The task is to find, among 8 sheets that contain vanadium, one whose maximum atomic spin moment is 1.21 μB to within 0.04 μB. Each candidate is calculated separately with rev-vdW-DF2 in VASP. From earlier calculations we know the density of states near the Fermi level of each candidate. These values are collected below.

| candidate | form | DOS within 0.2 eV of the Fermi level (states/eV per atom) |
|---|---|---|
| VFeBr6 | single layer | 1.552 |
| VSnSe2S2 | single layer | 0.457 |
| VSnSe4 | 2 layers | 0.443 |
| VS2 | 2 layers | 0.495 |
| HfVSe4 | 2 layers | 0.469 |
| VCl3 | 2 layers | 0.974 |
| HfVTe2S2 | single layer | 0.634 |
| HfVTe4 | single layer | 0.547 |

Earlier results for sheets that contain vanadium show that those with a higher density of states near the Fermi level mostly have a larger maximum atomic spin moment. This guides the choice.

1. We begin with VS2. Its maximum atomic spin moment comes out as 0.76 μB.
2. The result is below the target. We therefore turn to a crystal with a higher density of states near the Fermi level, namely HfVTe2S2 (0.634 states/eV per atom), and obtain 1.22 μB.

No further crystals need to be checked, since this one is within the tolerance of the target.